To find the thickness of a film with (110) faces at which SnSe2 (I-42d) has a minimum direct gap of 1.261 eV (within 0.010 eV), I ran a series of PBE calculations with VASP 6.6.1. We can run the calculation at 8.9, 13.4, 17.8 and 22.3 Å and at no other setting.

A first calculation at 13.4 Å comes out at 1.163 eV. The result lies below the target, and a second run at 22.3 Å is needed to see which way the value moves. It comes out at 1.070 eV. The direction was wrong, so the search turns around to 8.9 Å, where the result is 1.266 eV. This is close enough to the target of 1.261 eV, and the search ends after three runs.